Calculations with r2SCAN, performed in VASP 6.6.1, are used to find the biaxial strain in the (0001) plane that brings the strain normal to the plane of ZrTiN2 (P-6m2) to 0.3 % within 0.1 %. The settings accessible to the calculations are restricted to -1.5, -0.75, +0.75 and +1.5 %.

The first calculation, at +0.75 %, gives -0.3 %.
Because a crystal that is stretched in a plane usually gets thinner across it, and the current value is too low, the search was moved to -1.5 %. There, 0.7 % was obtained.
A straight line through the last two results reaches the target at about -0.60 %. The nearest available setting, -0.75 %, gives 0.3 %.
The result therefore agrees with the target of 0.3 % within the tolerance, so no further runs were made. In total, three runs were required.